# A target in-plane Young's modulus among single layers

The search looks among 13 single layers for one with an in-plane Young's modulus of 67.6 N/m, within 1.0 N/m. Each candidate is calculated in turn with LDA in CP2K. Earlier calculations provide the mean nearest-neighbour distance of all candidates. They are collected in the table below.

```
candidate    mean nearest-neighbour distance (Å)
ScSnSbSe4                                 2.7549
GeTe                                      2.6902
Bi2Te3                                    3.0679
SnTe                                      2.8577
SnSe2                                     2.6870
GaInTe3                                   2.6927
ZnHgI4                                    2.8417
Ge2Sn2P2IBr                               2.5752
SnS2                                      2.5494
AlBSb2                                    2.2327
InTe                                      2.7803
ZnSnS2                                    2.4004
PbTe                                      2.9368
```

Earlier results for single layers show that those with a larger mean nearest-neighbour distance mostly have a lower in-plane Young's modulus. This trend guided the choice of candidates.

The first candidate is SnS2. Its in-plane Young's modulus is 77.0 N/m. The value is too high. The search moves to a larger mean nearest-neighbour distance. GeTe, with 2.6902 Å, gives 52.2 N/m. A linear estimate from the last two results gives a mean nearest-neighbour distance of about 2.6028 Å. The closest remaining crystal is Ge2Sn2P2IBr, at 2.5752 Å. Its result is 67.8 N/m. This crystal is therefore the one sought.